At which share of Be replaced by Ti does the density of Be (hcp) reach 4.584 g/cm³, within 0.100 g/cm³? Calculations with PBE in VASP 6.6.1 answer this. Only the settings 0, 25, 50, 75 and 100 % are available for runs.

The search starts at 50 % with a result of 3.718 g/cm³. This is too low, and one run does not show which way to go, so a second run is made at 0 %. It gives 1.891 g/cm³. A straight line through the last two runs reaches the target at about 74 %. The nearest available setting, 75 %, gives 4.195 g/cm³. The direction was right but the step too short. Going further, to 100 %, gives 4.596 g/cm³. With this result inside the tolerance, the search for 4.584 g/cm³ is complete. Interpolated setting for exactly 4.584 g/cm³: about 99.3 %.